At which thickness of a film with (11-20) faces does the band gap of Cd4Te2SeS (R3m) come to 2.3 eV, within 0.1 eV? This is answered with r2SCAN in VASP. The calculations cover only the settings 4.4, 6.6, 8.8 and 11 Å.

The search starts at 8.8 Å. This gives 1.8 eV. This lies below the target. To find the direction, a second run is made at 11 Å. The result is 1.6 eV. The value moved away from the target. So the next run is at 4.4 Å, on the other side. It gives 2.4 eV. The result is close enough to the target. The search took three runs.